The aim is to find the biaxial strain in the (001) plane that brings the mean nearest-neighbour distance of Co3NiSi8 (I4/mmm) to 2.323 Å, with a tolerance of 0.001 Å. Runs were done with SevenNet-l3i5 in SevenNet. Only a fixed set of settings can be used for the runs, namely 0, +0.75, +1.5 and +2.25 %.

Starting at 0 %, the result is 2.319 Å.

The value so far is too low. Since stretching a crystal usually moves its atoms apart, the next run uses +1.5 %, which gives 2.326 Å.

The linear estimate based on the last two points is about +0.86 %. Since +0.75 % is the nearest setting that can be used, it was run next and yields 2.322 Å.

With this, the tolerance is satisfied and the search was stopped.